Runs in VASP 6.6.1 with r2SCAN+rVV10 are used to find the pressure at which the lattice parameter a of Mg2C3 (Pnnm) comes to 5.2249 Å, to within 0.0050 Å. No setting other than 0, 3, 6 and 12 GPa can be run.

Starting at 0 GPa, the value comes out at 5.2557 Å. So far the result is too high. It is known that pressure usually shortens the lattice parameters. The search therefore moves to 6 GPa, which gives 5.1985 Å. Drawing a straight line through the last two results puts the target near 3.2 GPa. At 3 GPa, the nearest available, the value is 5.2253 Å. The result is within the tolerance. The search is complete after three runs.